Among 10 crystals of space group Pmmm that contain carbon, we look for one with a shear modulus of 189.05 GPa, within 5.00 GPa. The shear modulus is calculated with MACE-MPA-0 using MACE, for one candidate after another.

Each candidate's formation energy has been calculated before, and the values are summarised below.

| candidate | formation energy (eV/atom) |
|---|---|
| TaNb3C4 | -0.572 |
| Lu2CoRuC2 | -0.349 |
| V4CN3 | -0.908 |
| Mg2Co3Ni3C2 | -0.106 |
| Hf4P3C | -1.128 |
| HfTi3C2N2 | -1.365 |
| ZrHf3C3O | -1.456 |
| ZrHf3C3N | -1.233 |
| Lu2CoPtC2 | -0.470 |
| Ti4CN3 | -1.592 |

Among crystals of space group Pmmm that contain carbon, earlier results show a general pattern: where the formation energy is higher, the shear modulus is mostly lower. This helps guide the search. The search starts with Mg2Co3Ni3C2, which gives 69.36 GPa. Below the target: a lower formation energy is needed, and Hf4P3C, at -1.128 eV/atom, gives 92.55 GPa. That is too low, so the next candidate should have a lower formation energy: Ti4CN3, at -1.592 eV/atom. It gives 193.67 GPa. That is close enough to 189.05 GPa, and the search ends with this crystal.